Which of 9 crystals of space group F-43m has a maximum zone-centre phonon frequency without LO shift of 568.51 cm⁻¹, within 20.00 cm⁻¹? Candidates are calculated one by one with MACE-MPA-0 in MACE.

For all candidates, the mean atomic mass is available beforehand:

```
candidate   mean atomic mass (u)
K2MgSiO4                   24.32
MgZnAl4O8                  23.26
EuHfTiPbO6                 68.15
LiGaIr4O8                  69.54
Li2InCu                    48.06
Nb2AlCo                    67.93
InCo4AuSe8                 84.23
BaSrTiPbO6                 57.60
KBaZrNbO6                  45.66
```

Earlier results for crystals of space group F-43m show that a higher mean atomic mass mostly goes with a lower maximum zone-centre phonon frequency without LO shift. This guides the choice.

1. To begin, K2MgSiO4 was calculated. It gives 947.13 cm⁻¹.
2. Too high. A crystal with a higher mean atomic mass comes next: BaSrTiPbO6, at 57.60 u. It gives 719.33 cm⁻¹.
3. A straight line through the last two results puts the target at a mean atomic mass of about 79.63 u. Closest among those left is InCo4AuSe8 (84.23 u), which gives 263.38 cm⁻¹.
4. Joining the last two results by a straight line points to a mean atomic mass of roughly 66.41 u. Nb2AlCo lies nearest with 67.93 u and yields 296.10 cm⁻¹.

No match was found. Given the rule that guided the search and the values found so far, the mean atomic mass of the wanted crystal should fall between 57.60 u and 67.93 u. Every untried candidate lies outside that range. The nearest value came from BaSrTiPbO6, at 719.33 cm⁻¹.